We want to find the biaxial strain in the (0001) plane at which ScZnGaO4 (R3m) has a mean nearest-neighbour distance of 1.9567 Å, with a tolerance of 0.0010 Å. To do this, we run PET-OMAD-S+D3(BJ) calculations in UPET at several settings. Keep in mind that the search is limited to the settings -1.2, 0, +1.2 and +2.4 %, because runs can only be carried out at these.

To start, we try +2.4 %, which gives 1.9635 Å.

The result so far is too high. Since stretching a crystal usually moves its atoms apart, the next setting should lie on the side that corrects this, so we ran 0 %, which gave 1.9543 Å.

The target lies between the results at 0 % and +2.4 %, so we next try +1.2 %, which lies between them. It gives 1.9594 Å.

Here the search stops without success. Settings 0 % and +1.2 % sit next to each other, and their results fall on either side of 1.9567 Å, but neither is close enough. The nearer one is 0 %, which gave 1.9543 Å. Drawing a straight line between the two results puts the target at roughly +0.6 %.

For reference, all of these runs are collected in the following table, in the order they were carried out.

| strain (%) | mean nearest-neighbour distance (Å) |
|---|---|
| 2.4 | 1.9635 |
| 0 | 1.9543 |
| 1.2 | 1.9594 |